For ScAl3O6 (R3), the biaxial strain in the (0001) plane is varied until the minimum direct gap is within 0.007 eV of 6.012 eV. The runs use rSCAN in VASP. Before the present calculations, each structure was relaxed with PBEsol. No runs can be made at settings other than -1.5, -1, -0.5 and 0 %.

The first run, at 0 %, gives 5.851 eV.

Starting from an extreme setting gave a value that is too low. That leaves settings on one side only, and the next run, with -1 %, gives 5.989 eV.

Moving further in the same direction to -1.5 % gives 6.025 eV.

The target of 6.012 eV lies between the results for the neighbouring settings -1.5 % and -1 %. Neither result is within the tolerance, so the search ends without a match. The closest is -1.5 % at 6.025 eV, and linear interpolation places the target near -1.32 %.

All runs are summarised below in order of execution.

```json
[
  {"strain (%)": 0, "minimum direct gap (eV)": 5.851},
  {"strain (%)": -1, "minimum direct gap (eV)": 5.989},
  {"strain (%)": -1.5, "minimum direct gap (eV)": 6.025}
]
```